The band gap is to be calculated with HSE06@PBE in GPAW, one crystal at a time, until one of 11 crystals with the zinc-blende structure is found with a value of 2.40 eV, within 0.20 eV. All calculations start from structures that were relaxed earlier with r2SCAN. The mean atomic mass of each candidate is already known and is listed below.

| candidate | mean atomic mass (u) |
|---|---|
| BAs | 43 |
| HfGe | 126 |
| GaN | 42 |
| AlAs | 51 |
| AlSb | 74 |
| ZnTe | 96 |
| BeTe | 68 |
| RuSi | 65 |
| ZnO | 41 |
| MgS | 28 |
| MgO | 20 |

In earlier results for crystals with the zinc-blende structure, those with a higher mean atomic mass mostly had a smaller band gap. This trend is used to decide which candidate to try next. The first run is for BAs and gives 1.85 eV. Because the last result falls short of the target, MgS is taken next for its lower mean atomic mass of 28 u. Its result is 4.46 eV. The straight line through the two latest results reaches the target at a mean atomic mass near 40 u, so ZnO, at 41 u the nearest remaining choice, is calculated next. It gives 2.44 eV. This value satisfies the tolerance, and the search among the crystals stops with this one.